## Pressure as a handle on the product of resistivity and mean free path of Nb (bcc)

The task is to find the pressure that brings the product of resistivity and mean free path of Nb (bcc) to 3.759 ×10⁻¹⁶ Ω m², within 0.010 ×10⁻¹⁶ Ω m², using PBEsol in Quantum ESPRESSO. Our options for the calculation are 0, 3, 6, 9 and 12 GPa. Any answer has to be one of these.

At 0 GPa, the first calculation comes out at 3.857 ×10⁻¹⁶ Ω m².

Look at where we started: an end of the range, and the value was already too high. Only one direction is left, so we go to 3 GPa, which gives 3.805 ×10⁻¹⁶ Ω m².

A straight line through the last two runs hits the target at about 5.7 GPa. The nearest available setting is 6 GPa, and there we get 3.756 ×10⁻¹⁶ Ω m².

That is within the tolerance, so we stop.